This search goes through 12 crystals of space group R-3m that contain nitrogen to find one with a density of 1.089 g/cm³ within 0.200 g/cm³. The calculations use PBEsol in SIESTA, one crystal at a time.

Each candidate's mean atomic mass, which is known beforehand, is given below.

```json
[
  {"candidate": "Mg2InN", "mean atomic mass (u)": 44.36},
  {"candidate": "NaN3", "mean atomic mass (u)": 16.25},
  {"candidate": "Sr2NCl", "mean atomic mass (u)": 56.17},
  {"candidate": "Y6ScInN8", "mean atomic mass (u)": 50.33},
  {"candidate": "Zr4HfC2N3", "mean atomic mass (u)": 60.94},
  {"candidate": "Ti4C3N", "mean atomic mass (u)": 30.19},
  {"candidate": "Zr5CN4", "mean atomic mass (u)": 52.42},
  {"candidate": "Li9P2N", "mean atomic mass (u)": 11.53},
  {"candidate": "Sc3GaN4", "mean atomic mass (u)": 32.58},
  {"candidate": "ZnSiN2", "mean atomic mass (u)": 30.37},
  {"candidate": "Li4BrN", "mean atomic mass (u)": 20.28},
  {"candidate": "Ti5CN4", "mean atomic mass (u)": 30.74}
]
```

The choice of candidates is guided by earlier results for crystals of space group R-3m that contain nitrogen, in which a higher mean atomic mass mostly came with a higher density.

The first candidate is Sr2NCl, and its density comes out as 4.159 g/cm³. Since the value is too high, the next candidate is Sc3GaN4, with a lower mean atomic mass of 32.58 u. Its result is 5.018 g/cm³. The result for Sc3GaN4 moved away from the target, against the rule of thumb. The mean atomic mass is evidently not all that counts, and the search continues. To bring the value down, we go to a lower mean atomic mass. The candidate Li9P2N, at 11.53 u, gives 1.146 g/cm³. This crystal therefore meets the requirement, which completes the search.